In search of the right pressure: the density of CsSnI2Cl (P4/mmm)

Using MACE-MPA-0 in MACE 0.3.16, I looked for the pressure at which the density of CsSnI2Cl (P4/mmm) equals 4.25 g/cm³ to within 0.04 g/cm³. Only the following settings could be computed: 0, 1, 2 and 4 GPa.

I started at 0 GPa and got 4.02 g/cm³. So far the value was too low. It is well established that pressure raises the density, so the next setting to try was 2 GPa, and it gave 4.41 g/cm³.

The linear estimate from the last two runs is about 1.2 GPa. The nearest setting I can use is 1 GPa, which gives 4.23 g/cm³. That result lies within the tolerance, so three runs were all it took.

The following table collects each of the runs mentioned so far, from first to last.

| pressure (GPa) | density (g/cm³) |
|---|---|
| 0 | 4.02 |
| 2 | 4.41 |
| 1 | 4.23 |